Finding a crystal with a chosen work function among films with (0001) faces

The task is to find, among 15 films with (0001) faces, one whose work function is 3.887 eV to within 0.070 eV. Each candidate is calculated in turn with PBEsol in Quantum ESPRESSO. The following table gives the mean nearest-neighbour distance for each candidate, as obtained in earlier calculations.

```
candidate      crystal structure                     film  mean nearest-neighbour distance (Å)
TiNi3(0001)             P6_3/mmc                   14.4 Å                                 2.45
In(0001)                P6_3/mmc                   19.0 Å                                 3.26
TiNiO3(0001)                 R-3                   18.1 Å                                 1.89
LaY(0001)                      –  11 Å, La at the surface                                 3.50
CdPb(0001)                     –  12 Å, Cd at the surface                                 3.34
WSi2(0001)                P6_222                   11.0 Å                                 2.50
NbW2Mo4(0001)                  –  13 Å, Nb at the surface                                 2.63
Zr3Ti2(0001)                   –  13 Å, Ti at the surface                                 2.94
Zr3CN(0001)                  R-3                   21.1 Å                                 2.23
TaGe2(0001)               P6_222                    9.0 Å                                 2.60
GaMo6Sn(0001)                  –   9 Å, Ga at the surface                                 2.65
Pd(0001)                     hcp                    9.1 Å                                 2.72
Ta2Co9W(0001)               R-3m                    6.1 Å                                 2.47
Ni(0001)                     hcp                    8.0 Å                                 2.43
B(0001)                     R-3m                    8.3 Å                                 1.72
```

The search is guided by a trend seen in earlier results for films with (0001) faces, where a larger mean nearest-neighbour distance mostly goes with a smaller work function. We begin with Ni(0001), which gives 5.246 eV. That is too high, so we turn to a crystal with a larger mean nearest-neighbour distance: In(0001), with 3.26 Å. It gives 3.924 eV. This crystal is the one we were looking for, since its result lies within the tolerance of the target.